At which biaxial strain in the (100) plane does the minimum direct gap of Bi2SeO2 (I4/mmm) reach 1.60 eV, within 0.02 eV? This is determined by calculations with EV93 in VASP 6.6.1. The crystal structures had been relaxed with HSE06 before these calculations. No settings other than 0, +1, +2 and +3 % were considered in the calculations.

A first run is made at 0 %. It gives 1.73 eV. A value that was too high was obtained in the first run, which used one of the two extreme settings. The remaining candidates all lay on one side, and +2 % was taken next. The result was 1.47 eV. The target is estimated at about +1.0 % by a straight line through the two latest runs. The nearest setting that can be used is +1 %, and it gives 1.60 eV. The target 1.60 eV is thereby reached within the tolerance, and no further runs were made.